We look among 11 crystals that contain gallium for one whose band gap equals 0.44 eV to within 0.10 eV. Each candidate in turn receives an r2SCAN calculation in the unnamed code. The geometries rest on PBEsol, with which we relax each crystal before the calculations reported here. The table below gives the known mean atomic mass of each candidate.

\begin{tabular}{lrr}
\hline
candidate & structure & mean atomic mass (u) \\
\hline
NbMnGa2 & Pmn2\_1 & 72 \\
VGaC2 & Cm & 36 \\
Sc2AlGaO6 & Cm & 28 \\
Sc4AlGaIn4N10 & Pm & 44 \\
Al2GaInS6 & Cm & 43 \\
ZnGa2S4 & I-42m & 48 \\
V2AlGaSe8 & C2 & 69 \\
AlGa4As4P & Cm & 64 \\
GaIn3Te4 & P-1 & 116 \\
GaInSbAs & P3m1 & 95 \\
AlGa3Sb2N2 & Cm & 63 \\
\hline
\end{tabular}

The choice of the next candidate follows a trend seen in earlier results for crystals that contain gallium: a higher mean atomic mass mostly comes with a smaller band gap.

For AlGa4As4P, our first candidate, the calculation yields 1.54 eV. The value lies above the target. We therefore choose GaInSbAs, with a higher mean atomic mass of 95 u, and obtain 0.18 eV. The value lies below the target. We therefore choose NbMnGa2, with a lower mean atomic mass of 72 u, and obtain 0.00 eV. Here NbMnGa2 departs from the expected trend and moves away from the target, so more than the mean atomic mass matters. The search continues. We are below the target and move to V2AlGaSe8, whose mean atomic mass of 69 u is lower. This gives 0.37 eV. V2AlGaSe8 meets the target with 0.37 eV, after four runs.